## Finding the strain along [110] under uniaxial stress that gives Al10CuPt4 (I4/mmm) a target uniaxial stress

This brief looks for the strain along [110] under uniaxial stress at which Al10CuPt4 (I4/mmm) has a uniaxial stress of 0.391 GPa, to within 0.030 GPa. The calculations use EAM and are run with LAMMPS. For reference, the available settings are -2.4, -1.2, +1.2 and +2.4 %, and no others.

Starting at +1.2 %, the calculation gives 0.336 GPa. A value that is too low calls for a change of setting, and more stretching needs more tensile stress. The next choice is +2.4 %, with a result of 0.470 GPa. The search stops here with no setting found. The target of 0.391 GPa falls between the results for the neighbouring settings +1.2 % and +2.4 %, but both miss the tolerance. The closest result is 0.336 GPa, for +1.2 %. Between them, a straight line reaches the target at about +1.7 %.